**Matching a prescribed effective hole mass within crystals that contain aluminium**

This section identifies which of 8 crystals that contain aluminium has an effective hole mass of 0.286 mₑ, within 0.010 mₑ. The effective hole mass is calculated for one candidate at a time with PBE+D3(BJ) in PySCF 2.15.1. The calculations start from structures that had already been relaxed with PBEsol.

The table below lists the minimum direct gap of each candidate, taken from earlier calculations.

| candidate | minimum direct gap (eV) |
|---|---|
| Al2AsP (R3m) | 2.2 |
| Al3GaSb4 (P-4m2) | 0.9 |
| GaAl3As4 (P-4m2) | 1.5 |
| AlN (wurtzite) | 4.3 |
| AlSb (zinc blende) | 1.6 |
| AlBAs2 (P-4m2) | 0.7 |
| Al4SbAs2P (R3m) | 0.8 |
| AlP (wurtzite) | 2.5 |

The choice of candidates rests on a trend seen in earlier results for crystals that contain aluminium, where a larger minimum direct gap mostly comes with a larger effective hole mass.

1. Al4SbAs2P is taken first and gives 0.267 mₑ.
2. This is too low, so a crystal with a larger minimum direct gap is taken next: Al3GaSb4, whose minimum direct gap is 0.9 eV. It gives 0.143 mₑ.
3. The result for Al3GaSb4 moved away from the target, contrary to the rule of thumb, so the minimum direct gap does not determine the outcome alone. The search continues. As the result falls short of the target, the next candidate has a larger minimum direct gap. This is AlSb, at 1.6 eV, which gives 0.183 mₑ.
4. The value lies below the target. The search therefore moves to Al2AsP, with a larger minimum direct gap of 2.2 eV, and obtains 0.283 mₑ.

This crystal is therefore the one sought, and the search ends.